Which of 13 crystals of space group F-43m has a maximum zone-centre phonon frequency without LO shift of 554 cm⁻¹, within 20 cm⁻¹? We calculated the maximum zone-centre phonon frequency without LO shift with SevenNet-0 in SevenNet 0.13.0, one candidate at a time.

The mean nearest-neighbour distance of each candidate, known from earlier calculations, is listed in the following table.

| candidate | mean nearest-neighbour distance (Å) |
|---|---|
| TiNbRhMo | 2.745 |
| TaNbV4 | 2.667 |
| ReTeS | 2.503 |
| Li4NiF7 | 1.880 |
| NbCo4W | 2.497 |
| NaSrLaTeO6 | 2.144 |
| BaCaMgTeO6 | 2.142 |
| MgZnIn4N4F4 | 2.070 |
| V4GaTe8 | 2.682 |
| NbCo4Mo | 2.496 |
| ZnGa4CdO8 | 2.031 |
| TiNbAlMo | 2.773 |
| HgSO4 | 1.609 |

Among crystals of space group F-43m, a larger mean nearest-neighbour distance has mostly been found together with a lower maximum zone-centre phonon frequency without LO shift in earlier results, and the selection of candidates was guided accordingly.

We began with TiNbAlMo, for which the maximum zone-centre phonon frequency without LO shift is 228 cm⁻¹. With the value below the target, the search moved to NbCo4Mo, a crystal with a smaller mean nearest-neighbour distance (2.496 Å), which gives 357 cm⁻¹. Fitting a straight line to the last two points, the target corresponds to a mean nearest-neighbour distance near 2.073 Å. MgZnIn4N4F4, at 2.070 Å, is the nearest candidate left and yields 555 cm⁻¹. With the tolerance met, this crystal is identified as the one sought.